**Searching crystals of space group I4mm for a target band gap**

The aim is to find, among 9 crystals of space group I4mm, one with a band gap of 4.70 eV to within 0.08 eV. I compute the band gap for one candidate at a time using mBJ in VASP. Before these calculations, I relaxed the crystal structures with a different method, r2SCAN. The mean atomic mass is already known for every candidate and is listed below.

| candidate | mean atomic mass (u) |
|---|---|
| Sr3HfTiO7 | 50 |
| Ca3HfTiO7 | 38 |
| BaCaHf2O6 | 63 |
| CaLaScO4 | 41 |
| Ba3HfSnO7 | 68 |
| LaLuMgO4 | 57 |
| LaScCdO4 | 51 |
| LaMgScO4 | 39 |
| BaHf2PbO6 | 80 |

I guide the selection by a trend seen in earlier results for crystals of space group I4mm: a higher mean atomic mass mostly comes with a larger band gap.

I start with Ba3HfSnO7, whose band gap comes out as 4.08 eV.

The value lies below the target, so I select BaHf2PbO6, with a higher mean atomic mass of 80 u. I find 4.71 eV.

I therefore take this crystal as the one I was looking for, since its result meets the target within the tolerance. In total I made two runs.